Which of 11 crystals of two elements comes to a transverse speed of sound of 4.31 km/s, give or take 0.10 km/s? To find out, LDA calculations in Quantum ESPRESSO are run for one candidate at a time.

Earlier calculations give the mean nearest-neighbour distance of each candidate, as listed in the table below.

```
candidate    structure  mean nearest-neighbour distance (Å)
ScN        zinc blende                                2.078
CoSi2         fluorite                                2.284
ScPt         CsCl type                                2.796
ZnSe       zinc blende                                2.409
WO3          ReO3 type                                1.893
AlCo         CsCl type                                2.420
BaF2          fluorite                                2.631
ZnO          rock salt                                2.108
BaCl2         fluorite                                3.092
AlN        zinc blende                                1.883
ZrN          rock salt                                2.263
```

The choice is guided by earlier results for crystals of two elements, in which the transverse speed of sound mostly falls as the mean nearest-neighbour distance rises. The first candidate is BaF2, with a calculated transverse speed of sound of 2.28 km/s. The value is too low, which points to a smaller mean nearest-neighbour distance. The next choice, ZnO at 2.108 Å, yields 3.25 km/s. As the result is too low, the search moves to a smaller mean nearest-neighbour distance and takes AlN (1.883 Å), which comes out at 6.11 km/s. A straight line through the last two results puts the target at a mean nearest-neighbour distance of about 2.025 Å. Of the candidates left, ScN comes nearest, at 2.078 Å, and gives 3.55 km/s. By a linear estimate from the last two results, the target corresponds to a mean nearest-neighbour distance near 2.020 Å. The closest remaining candidate is WO3 (1.893 Å), which yields 4.36 km/s. The result lies within the allowed deviation from the target, and this crystal ends the search.